Our task is to find, among 8 crystals of space group I-4m2, a crystal whose volume per atom is 12.41 Å³, within 0.30 Å³. Each candidate is calculated in turn with PBE, using VASP. We start from the mean atomic mass of the candidates, known in advance and given in the following table.

| candidate | mean atomic mass (u) |
|---|---|
| Hf2Ta2Fe2C | 120.4 |
| ScInGeTe4 | 106.1 |
| Li2InFeSe4 | 62.6 |
| Zn4CuO5 | 40.5 |
| Zr2TiSnO8 | 39.8 |
| NbMnN | 54.0 |
| CoO | 37.5 |
| Y2AlInN4 | 47.0 |

We let earlier results for crystals of space group I-4m2 guide the choice. In those, a higher mean atomic mass mostly came with a larger volume per atom.

The first candidate is Li2InFeSe4, and its volume per atom comes out as 20.88 Å³.

This is too high, so we turn to a crystal with a lower mean atomic mass: CoO, whose mean atomic mass is 37.5 u. It gives 11.31 Å³.

The last two results, joined by a straight line, reach the target at a mean atomic mass of roughly 40.4 u. Zn4CuO5, with 40.5 u, is the nearest candidate left, and its result is 12.29 Å³.

The search is finished, since this crystal comes close enough to 12.41 Å³. It took three runs.